Task: find which of 12 crystals of three elements has a Young's modulus of 242 GPa, within 20 GPa. Young's modulus calculated one candidate at a time with PBEsol in the unnamed plane-wave code. Known values of volume per atom from previous calculations, per candidate:

| candidate | structure | volume per atom (Å³) |
|---|---|---|
| ZrSi5N8 | R-3m | 9.22 |
| Ta3PC2 | R32 | 12.84 |
| Hf2Ta3C5 | Immm | 11.40 |
| Al2RhRu | Heusler | 13.10 |
| LaTaO4 | P2/c | 13.55 |
| YGaO3 | R32 | 11.98 |
| In2SnTe | I-42d | 35.87 |
| W2MoSi6 | Fmmm | 13.33 |
| CaMg5N4 | C2 | 12.90 |
| ZrHfAl4 | F-43m | 17.13 |
| MoSnO5 | Pmc2_1 | 16.18 |
| AlCuO2 | P6_3/mmc | 9.90 |

Guide for the search: in earlier results for crystals of three elements, Young's modulus mostly falls as volume per atom rises, a larger volume per atom going with a lower Young's modulus.

Hf2Ta3C5 first. Result 539 GPa. Above target, so larger volume per atom next: ZrHfAl4, volume per atom 17.13 Å³, gives 234 GPa. That meets the target of 242 GPa, so this crystal is the one looked for. Stopped after two runs.